## A target formation energy: choosing among crystals that contain cerium

Here the search runs over crystals, not settings: 13 crystals that contain cerium, each calculated in turn with r2SCAN in the unnamed plane-wave code, until one has a formation energy of -2.106 eV/atom within 0.100 eV/atom.

We already have the mean atomic mass for all of them, as listed below.

| candidate | mean atomic mass (u) |
|---|---|
| Ce2AsN (R-3m) | 92.3 |
| Ce3SnO8 (C2/m) | 55.6 |
| RbCeSeO (Pmm2) | 80.1 |
| Ce2CdSnO6 (R3) | 60.7 |
| CeCo2Si2 (I4/mmm) | 62.8 |
| CeAl3 (Cu3Au type) | 55.3 |
| CePdSn (half-Heusler) | 121.8 |
| CeTl3F6 (Fm-3m) | 86.7 |
| CeIr5 (P6/mmm) | 183.5 |
| Ce3ZrO8 (C2/m) | 53.3 |
| SrCeO3 (P3m1) | 55.1 |
| CeZr3O8 (Pm-3m) | 45.1 |
| Ce3TiO8 (C2/m) | 49.7 |

Earlier results show a rule for crystals that contain cerium: if the mean atomic mass is higher, the formation energy is mostly higher too. The choice follows this rule.

1. First comes CeZr3O8: -3.661 eV/atom.
2. The result is below the target, so we move to a higher mean atomic mass. The crystal Ce2AsN, at 92.3 u, gives -1.502 eV/atom.
3. The last two results give a linear estimate of about 79.1 u for the mean atomic mass. Of the remaining crystals, RbCeSeO, at 80.1 u, is nearest, and it gives -2.147 eV/atom.

This is the crystal we were looking for.